A wanted transverse strain for MoN (P6_3mc), reached by changing the strain along [0001] under uniaxial stress

This search looks for the strain along [0001] under uniaxial stress that gives MoN (P6_3mc) a transverse strain of -0.142 %, within 0.030 %. All runs use PBE in Quantum ESPRESSO 7.5. The available settings are -1, -0.5, +0.5 and +1 %. No others can be run.

Run 1, at -1 %: 0.318 %. The value so far is too high. It is known that a crystal that is stretched in one direction usually shrinks across it. So the next setting is -0.5 %. It gives 0.161 %.

A straight line through the last two runs reaches the target at about +0.46 %. The nearest available setting is +0.5 %. It gives -0.147 %. This is within the tolerance. The search ends here.